We looked for a crystal among 10 antimony-doped crystals whose substitution energy is 2.227 eV, with a tolerance of 0.100 eV. Each candidate was calculated in turn with PET-OMat-S in UPET 0.3.1. For each candidate, the change in volume per atom is known from previous calculations:

```
candidate,crystal structure,defect,change in volume (%)
Zn3CdSO3,Pm,"Sb-doped, +1.5% biaxial strain in the (001) plane, cell of 32 atoms",1.033
Ag5Pb2O6,P-31m,"Sb-doped, cell of 26 atoms",-0.290
FeCo2Si,Heusler,"Sb-doped, cell of 32 atoms",2.575
Sr2SeS,P4/mmm,"Sb-doped, cell of 32 atoms",1.992
InGaZnO4,R3m,"Sb-doped, cell of 28 atoms",4.613
Ga2TeSe2,I4_1md,"Sb-doped, cell of 30 atoms",-0.163
ZrHfGe2O8,I-4,"Sb-doped, cell of 24 atoms",3.525
ScAuSn,half-Heusler,"Sb-doped, cell of 24 atoms",0.270
MgF2,P4_2/mnm,"Sb-doped, −2.4% biaxial strain in the (001) plane, cell of 24 atoms",5.646
Sc4Ir7Si6,Im-3m,"Sb-doped, cell of 34 atoms",1.704
```

For antimony-doped crystals, a larger change in volume per atom usually goes along with a higher substitution energy, based on earlier results. This helped us choose the next candidate.

We started with Sb-doped MgF2, which gives 7.568 eV. This is higher than we want, so we went to Sb-doped Zn3CdSO3, whose change in volume per atom of 1.033 % is smaller. We get 0.781 eV. From a straight line through the last two results, the target lies at a change in volume per atom of about 2.016 %. The nearest candidate left is Sb-doped Sr2SeS, with 1.992 %, giving 3.369 eV. Following a straight line through the last two points, the target should be at a change in volume per atom of roughly 1.569 %. Sb-doped Sc4Ir7Si6 (1.704 %) is the closest remaining candidate, and it gives 1.109 eV. That is where we had to stop. Our results and the search rule point to a change in volume per atom somewhere between 1.704 % and 1.992 %, and none of the candidates left on the list sits in that range. Sb-doped Sc4Ir7Si6 came closest, with 1.109 eV.